Using PBEsol in Quantum ESPRESSO 7.5, we seek the biaxial strain in the (0001) plane for which the elastic constant C13 of GeSiC2 (R3m) comes to 33.81 GPa, allowing a tolerance of 0.60 GPa. Because the runs could be performed only at 0, +0.8, +1.6 and +2.4 %, the search for the wanted value is restricted to these settings.

At 0 %, the initial run gives 42.25 GPa.

With the first run at a limit of the range and its value too high, the search could move in one direction only. It turned next to +0.8 %, and the result was 38.02 GPa.

The straight line through the two latest points crosses the target at about +1.60 %, and the nearest available setting, +1.6 %, yields 34.00 GPa.

The result falls within the tolerance, which ends the search after three runs.